A mean nearest-neighbour distance of 2.1561 Å, within 0.0010 Å, was sought for TaMo2N3 (P-3m1) by varying the pressure. All runs were performed with r2SCAN in VASP 6.6.1. Runs are restricted to the settings 0, 3, 6 and 9 GPa.

Initially, a value of 2.1700 Å was obtained at 0 GPa. Because pressure usually brings the atoms closer together, a value that is too high indicates on which side the next setting should lie. Accordingly, 6 GPa was tried, with a result of 2.1587 Å. The change was in the correct direction but insufficient. A run at 9 GPa, further along, gave 2.1533 Å. The search ended without a suitable setting. The target of 2.1561 Å lies between the results for the neighbouring settings 6 GPa and 9 GPa, but neither is within the tolerance. The closer of the two is 6 GPa, with 2.1587 Å, and a straight line between the two results reaches the target at about 7.4 GPa.